Which of these 9 crystals of space group P4/mmm that contain ruthenium has a density of states near the Fermi level of 0.44 states/eV per atom, within 0.02 states/eV per atom? Each candidate is calculated in turn, with LDA in FLEUR. The crystal structures were relaxed beforehand with a different method, r2SCAN. Candidates and their known mean atomic mass:

```
candidate  mean atomic mass (u)
TaRu6W                      121
Al3Rh2Ru                     65
Al3Co2Ru                     50
Al2CoRu                      53
Sr2TiRuO6                    42
TiTaRu2                     108
TaVRu2                      109
TiAlRu2                      69
TiAl2Ru3                     68
```

Earlier data on crystals of space group P4/mmm that contain ruthenium help here. Those with a higher mean atomic mass tend to have a higher density of states near the Fermi level. So the mean atomic mass points to the next candidate. First candidate: TiAl2Ru3, giving 0.67 states/eV per atom. Since the result is too high, the next candidate has a lower mean atomic mass. This is Al3Co2Ru, with 50 u. Its result: 0.44 states/eV per atom. The result is within the tolerance. The search ends with this crystal.